We seek the biaxial strain in the (0001) plane at which La2HfPbO6 (R-3) has a band gap of 2.51 eV, within 0.01 eV. The calculations use PBE in VASP 6.6.1. The search is limited to the settings -1.5, 0, +1.5 and +3 %.

At 0 %, the first run yields 2.57 eV. Too high. A single run cannot show the direction. The next run is at +1.5 %. It yields 2.51 eV. The target of 2.51 eV is met within the tolerance. The search stops here.